The question is which biaxial strain in the (10-10) plane brings the mean nearest-neighbour distance of Ti4W5 (P-3m1) to 2.57 Å within 0.01 Å. It is answered by runs with r2SCAN in the unnamed code. The available settings are limited to -2, -1, 0, +1 and +2 %.

The search begins at 0 %, which gives 2.61 Å. So far the value is too high. It is known that stretching a crystal usually moves its atoms apart. This points to -1 % as the next setting. The result is 2.59 Å.

A straight line through the last two runs reaches the target near -2.0 %. The nearest available setting is -2 %, which gives 2.57 Å. This matches the target of 2.57 Å within the tolerance. The search stops here.